Question: which of 14 crystals that contain magnesium has a shear modulus of 72.18 GPa, within 2.00 GPa? Shear modulus was calculated one candidate at a time with SevenNet-l3i5+D3(BJ) in SevenNet.

The volume per atom of each candidate is known from earlier calculations:

| candidate | structure | volume per atom (Å³) |
|---|---|---|
| Mg2Ga2O5 | P2_1/m | 12.019 |
| Mg7Se2S5 | I-4m2 | 23.276 |
| BaMgTeSe | R3m | 29.723 |
| MgHgS2 | P3m1 | 24.098 |
| CaMg2As2 | P-3m1 | 22.667 |
| Mg6Zn4CdHgO12 | P1 | 12.816 |
| Cs3MgCl5 | I4/mcm | 34.729 |
| MgCdCl4 | C2/m | 23.549 |
| CaMg2Bi2 | P-3m1 | 29.269 |
| Mg2CdHg2S5 | I-4m2 | 24.334 |
| Mg2TiGeO6 | R3 | 10.098 |
| Mg4HgO5 | Immm | 10.642 |
| Mg4Cd3Se3S4 | R3m | 25.020 |
| Mg3As2 | P-3m1 | 20.538 |

For crystals that contain magnesium, previous results show a trend: larger volume per atom, mostly lower shear modulus. The choice of candidates follows it.

I started with Mg3As2. Result: 23.71 GPa. Since the value is too low, a smaller volume per atom is needed. Mg2TiGeO6, with 10.098 Å³, gives 84.04 GPa. From a straight-line estimate the target should lie at a volume per atom of about 12.150 Å³. Next is Mg2Ga2O5 (12.019 Å³), giving 47.24 GPa. A straight line through the last two results puts the target at a volume per atom of about 10.717 Å³. The closest remaining candidate is Mg4HgO5 (10.642 Å³), which gives 67.38 GPa. Result after four runs: no hit. Based on the values so far and the search rule, the crystal being sought should have a volume per atom between 10.098 Å³ and 10.642 Å³, but none of the untried candidates falls in that range. Closest was Mg4HgO5 at 67.38 GPa.